Searching germanium-doped crystals for one with a wanted substitution energy

The question was which of 14 germanium-doped crystals comes to a substitution energy of 3.144 eV, within 0.100 eV. I calculated the substitution energy one candidate at a time with PET-OMat-S in UPET. The following table gives the distance to the site's neighbours of all the candidates, as found in earlier calculations.

```
candidate   crystal structure                      defect  mean distance to neighbours (Å)
Ga3AlN4                  P3m1  Ge-doped, cell of 32 atoms                            1.926
WMoSi4                   Imma  Ge-doped, cell of 36 atoms                            2.658
Al5Mo                  P6_322  Ge-doped, cell of 36 atoms                            2.800
Al6Ga                    R-3m  Ge-doped, cell of 28 atoms                            2.879
CoPdSi                  P-62m  Ge-doped, cell of 27 atoms                            2.432
AlFe3                   Fm-3m  Ge-doped, cell of 32 atoms                            2.460
TiNb2MoSi8               C222  Ge-doped, cell of 24 atoms                            2.863
GaInO3               P6_3/mmc  Ge-doped, cell of 30 atoms                            1.899
AlBN2                    P3m1  Ge-doped, cell of 36 atoms                            1.832
Hf5Si3               P6_3/mcm  Ge-doped, cell of 48 atoms                            2.918
In4PN3                  P-43m  Ge-doped, cell of 32 atoms                            2.514
SiO2                   P6_322  Ge-doped, cell of 36 atoms                            1.742
B2TeS2                 I4_1md  Ge-doped, cell of 30 atoms                            2.367
ZnS                       R3m  Ge-doped, cell of 40 atoms                            2.462
```

Earlier results for germanium-doped crystals show that those with a larger distance to the site's neighbours mostly have a lower substitution energy, and I used this to guide the choice.

1. For Ge-doped Al5Mo, the first one I calculated, the result was 0.475 eV.
2. That is too low, so next I took a crystal with a smaller distance to the site's neighbours: Ge-doped GaInO3, whose distance to the site's neighbours is 1.899 Å. It gave 1.355 eV.
3. To bring the value up, the next candidate needed a smaller distance to the site's neighbours, so I took Ge-doped SiO2 (1.742 Å), which gave 3.755 eV.
4. On a straight line through the previous two points the target falls at a distance to the site's neighbours of about 1.782 Å. Taking the nearest candidate left, Ge-doped AlBN2 (1.832 Å), gave 3.100 eV.

This is therefore the crystal the search was meant to find, reached after four runs.